### The uniaxial stress of CoSb2 (P2_1/c) as a function of strain along [100] under uniaxial stress, with a search for a target value

At which strain along [100] under uniaxial stress does the uniaxial stress of CoSb2 (P2_1/c) reach 4.003 GPa, within 0.400 GPa? I answer this with PBEsol calculations in VASP 6.6.1. I can give results for -2.4, -1.2, +1.2 and +2.4 % only, since these are the settings at which runs are possible.

My first run is at -2.4 % and yields -4.114 GPa. Because more stretching needs more tensile stress and the current value is too low, the next setting to try is +1.2 %. It gives 1.994 GPa. A linear estimate gives about +2.4 %. The nearest setting to that is +2.4 %, where the result is 4.066 GPa. That is close enough to the target of 4.003 GPa, and the search ends here.